Which of 10 crystals of space group I4/mmm has a transverse speed of sound of 4.677 km/s, within 0.090 km/s? The transverse speed of sound is calculated with r2SCAN in the unnamed code, one candidate at a time. Values of the mean nearest-neighbour distance for all candidates, known from earlier calculations, are given here.

| candidate | mean nearest-neighbour distance (Å) |
|---|---|
| Lu3InN4 | 2.3463 |
| V7Cu | 2.5329 |
| Zn2AlCu5 | 2.5553 |
| Ta3NbC4 | 2.2267 |
| PtRhIr2 | 2.7242 |
| NiCu2Ag | 2.5919 |
| Ti3Ru2 | 2.6435 |
| ThAl8Pd4 | 2.6660 |
| YSc2N3 | 2.2225 |
| YSc2InN4 | 2.3098 |

Earlier data on crystals of space group I4/mmm show a tendency that helps here. Those with a larger mean nearest-neighbour distance mostly have a lower transverse speed of sound, and the next candidate is chosen accordingly.

The first calculation, for YSc2N3, gives a transverse speed of sound of 5.499 km/s.

That is too high, so the next candidate has a larger mean nearest-neighbour distance: Lu3InN4, with 2.3463 Å. It gives 3.482 km/s.

Joining the last two results by a straight line, the target falls at a mean nearest-neighbour distance of roughly 2.2730 Å. Among those left, YSc2InN4 with 2.3098 Å is nearest, and its result is 4.670 km/s.

The search ends with this crystal, after three runs.